Searching films that contain lithium for a given ionisation energy

Which of 14 films that contain lithium has an ionisation energy of 5.43 eV, within 0.10 eV? The ionisation energy is calculated with PBEsol in GPAW, one candidate at a time. Earlier calculations give the following values of band gap for the candidates.

```
candidate        crystal structure                     film  band gap (eV)
LiCrPBr(11-20)                P3m1                    7.0 Å           0.18
NaLi5P2(11-20)                P3m1                    8.6 Å           0.99
LiAlH4(110)                  P-43m                    5.7 Å           4.37
Li2LuBiS4(010)                C2/m                    7.7 Å           2.33
LiBeAs(100)                 P4/nmm                    7.5 Å           1.24
LiGaS2(100)                 Pna2_1                   16.4 Å           2.45
LiNbS3(11-20)                  R-3                    6.1 Å           0.92
NaLi2H3(10-10)               P-3m1                   10.5 Å           2.16
Li2Ga2Se3S(010)                 Cm                    5.9 Å           1.53
Li3Ag2I5(001)                    –  15 Å, Ag at the surface           0.83
Li3ICl2(110)                I4/mmm                   13.7 Å           4.66
LiSbBr2F2(100)              Pmn2_1                    5.9 Å           2.15
Li3Bi(0001)               P6_3/mmc                   12.7 Å           0.69
NaLiGa2Te4(100)                I-4                    6.8 Å           1.36
```

Earlier results for films that contain lithium show that those with a larger band gap mostly have a higher ionisation energy. This guides the choice of candidates.

We start with NaLi2H3(10-10), which gives 3.48 eV. Since the value falls short of the target, we turn to a crystal with a larger band gap, LiAlH4(110) (4.37 eV). Its result is 6.97 eV. The value is too high. Moving to a smaller band gap, we calculate LiGaS2(100), whose band gap is 2.45 eV, and obtain 6.06 eV. A candidate with a smaller band gap should bring the value down. The next one is Li2LuBiS4(010), whose band gap is 2.33 eV, and it gives 5.42 eV. With a result this close to 5.43 eV, this crystal is the one looked for, and the search is complete.